# Search among crystals that contain niobium for a wanted transverse speed of sound

The question was which of 12 crystals that contain niobium would give a transverse speed of sound of 2.978 km/s, with a tolerance of 0.100 km/s. Candidates were calculated one after the other with MACE-MPA-0 in MACE 0.3.16. For all candidates, the mean atomic mass was available in advance, as listed in the following table.

| candidate | mean atomic mass (u) |
|---|---|
| NbMo7 (C2/m) | 96 |
| Nb2CoRu (P4/mmm) | 86 |
| Ta3Nb4P7 (C2/m) | 81 |
| Ba2LaNbCu2O8 (P4/mmm) | 54 |
| Nb3CN2 (Amm2) | 53 |
| NbCrC2 (P-6m2) | 42 |
| ScHf2Nb (Pmm2) | 124 |
| TaNbAl2O8 (Immm) | 38 |
| Nb5VN6 (P-6) | 50 |
| Zr2NbAl9 (C2/m) | 43 |
| Ti2Nb2MoC5 (R-3m) | 44 |
| Ta3Nb4VC2N6 (Cm) | 67 |

Among crystals that contain niobium, earlier results indicated that the transverse speed of sound was mostly lower where the mean atomic mass was higher. The search was guided by this. Nb5VN6 was taken first, and its transverse speed of sound came out at 3.356 km/s. With the result too high, we chose Ba2LaNbCu2O8, whose mean atomic mass of 54 u was higher. Its calculation gave 3.042 km/s. That result matched 2.978 km/s within the tolerance, so the search stopped after two runs.